Among 12 crystals that contain palladium, we seek one whose linear thermal expansion coefficient at 300 K is 14.52 ×10⁻⁶/K within 0.30 ×10⁻⁶/K, calculating candidates one by one with PBEsol in Quantum ESPRESSO. Earlier calculations give the bulk modulus of each candidate, listed in the table below.

| candidate | bulk modulus (GPa) |
|---|---|
| PdS (P4_2/mmc) | 115.7 |
| ScGaPd2 (Heusler) | 147.9 |
| Li2AlPd (F-43m) | 74.7 |
| LiIn2Pd (Heusler) | 83.4 |
| LiAl2Pd (Heusler) | 114.0 |
| Li2InPd (F-43m) | 68.3 |
| ZrPd2 (I4/mmm) | 172.3 |
| YPd2Sn (Heusler) | 125.5 |
| LiGa2Pd (Heusler) | 100.5 |
| LiPd2Si (Heusler) | 158.9 |
| HfInPd2 (Heusler) | 165.3 |
| LiMgPdSn (F-43m) | 83.6 |

Within crystals that contain palladium, those with a higher bulk modulus have mostly shown a smaller linear thermal expansion coefficient at 300 K in earlier results, and the selection follows this rule. The search opens with LiGa2Pd, at 18.51 ×10⁻⁶/K. Since the result exceeds the target, the next choice is YPd2Sn, whose bulk modulus of 125.5 GPa is higher. It yields 18.28 ×10⁻⁶/K. With the result above the target, the search moves to a higher bulk modulus and takes LiPd2Si (158.9 GPa), which gives 13.15 ×10⁻⁶/K. From a linear estimate, the target should correspond to a bulk modulus of about 150.0 GPa. Next is ScGaPd2, whose bulk modulus of 147.9 GPa is nearest to that, giving 14.62 ×10⁻⁶/K. This crystal meets the target of 14.52 ×10⁻⁶/K, so the search ends after four runs.